Using PBEsol as run in the unnamed code, calculations are performed for Cs2NbCuSe4 (Fddd) at several values of the pressure until its lattice parameter b lies within 0.03 Å of 14.10 Å. For this question, the available settings are 0, 0.5, 1 and 1.5 GPa. Runs at any setting in between cannot be made.

The search begins at 0 GPa, where the result is 14.46 Å. Pressure usually shortens the lattice parameters, as is known from physics. With the current value too high, this fixes the side on which the next setting lies, and 1 GPa was therefore run. Its result was 14.08 Å.

The value now agrees with the target of 14.10 Å within the tolerance, and the search is complete after two runs. Between the runs, an interpolation places the exact value of 14.10 Å at about 0.947 GPa.